Calculations with PW91 in GPAW are used to find the biaxial strain in the (0001) plane at which the in-plane stress of Tl (hcp) equals 0.385 GPa within 0.050 GPa. Only the settings -1, -0.5, +0.5 and +1 % are available for calculation, and no values in between can be run.

The search begins at -0.5 %, with a result of -0.246 GPa.

It is known that more stretching needs more tensile stress. Because the current value is too low, the next run used +0.5 % and obtained 0.235 GPa.

A straight line through the last two runs reaches the target at about +0.81 %. The nearest available setting, +1 %, gives 0.469 GPa.

No setting reaches the target. The neighbouring settings +0.5 % and +1 % bracket 0.385 GPa, but neither result is within the tolerance. The closer one is +1 %, at 0.469 GPa, and a straight line between the two results would reach the target at about +0.82 %.